Search among crystals that contain germanium for a given density

Sought among 13 crystals that contain germanium: a density of 4.527 g/cm³, within 0.200 g/cm³. Candidates are calculated one at a time with PBEsol in VASP 6.6.1. Each candidate with its mean atomic mass, known beforehand:

| candidate | structure | mean atomic mass (u) |
|---|---|---|
| Si3GeSn2N8 | Pm | 36 |
| Co2Ge | P6_3/mmc | 63 |
| Si9Ge | I-4m2 | 33 |
| GeSnO2 | P2_1/m | 56 |
| RbKGeF6 | P3m1 | 35 |
| Si3Ge3SnC | Cm | 54 |
| InAgGe2O6 | R-3 | 46 |
| TiVGe | P4/nmm | 57 |
| Si7Ge | C2/m | 34 |
| ZnAl2GeO6 | P4/mmm | 29 |
| Mg2GeSnP4 | I-4 | 45 |
| SrGeCO | R3m | 47 |
| HfSi2GeO8 | P-1 | 36 |

Previous results for crystals that contain germanium mostly pair a higher mean atomic mass with a higher density, and candidates are chosen accordingly.

GeSnO2 first. Its density comes out as 5.932 g/cm³. Above the target, so a lower mean atomic mass is tried next. SrGeCO, at 47 u, gives 4.286 g/cm³. Since the target is undershot, the next candidate is Si3Ge3SnC, whose mean atomic mass is higher at 54 u, and it returns 4.660 g/cm³. Done after three runs: Si3Ge3SnC reaches 4.660 g/cm³.